Here there are 10 crystals of space group P2_1/m, and the goal is the one whose volume per atom comes to 25.17 Å³, within 0.70 Å³. Each candidate is calculated separately with optB88-vdW, using CP2K.

We already know the mean atomic mass of all the candidates:

| candidate | mean atomic mass (u) |
|---|---|
| Nb2O5 | 37.97 |
| Ge2Te | 90.95 |
| GeSnTe | 106.31 |
| PdPtSiGe | 100.55 |
| SnSeS | 76.58 |
| HfTiN2Cl2 | 54.21 |
| Si2SnN4 | 32.99 |
| Mo2SeS3 | 61.18 |
| GeSeS | 61.22 |
| HfSi2N4 | 41.53 |

What guides the choice is a trend in earlier results for crystals of space group P2_1/m: where the mean atomic mass is higher, the volume per atom is mostly larger too.

Beginning with HfTiN2Cl2, we get a volume per atom of 17.99 Å³.

Since that is too low, Ge2Te, with a higher mean atomic mass of 90.95 u, is next. Result: 29.41 Å³.

The linear estimate from the last two results is a mean atomic mass of about 77.31 u. Of those left, SnSeS is nearest, with 76.58 u, and it comes out at 25.54 Å³.

So the search stops here, since this crystal is the one we were after, found after three runs.